The question addressed here is what strain along [001] under uniaxial stress gives Pb8Te3Se3S2 (Pmm2) a band gap of 0.67 eV, within 0.01 eV. It is answered by a sequence of PBE calculations in VASP. Calculations are available only at the following settings: -1, 0, +1 and +2 %.

The search begins at 0 %, where the result is 0.57 eV.

Being too low, this value calls for a second run, since the direction cannot be inferred from one point. At +1 % the result is 0.61 eV.

A straight line through the last two runs reaches the target at about +2.5 %. The nearest available setting is +2 %, which gives 0.67 eV.

The deviation from the target is within the tolerance, and the search stops here.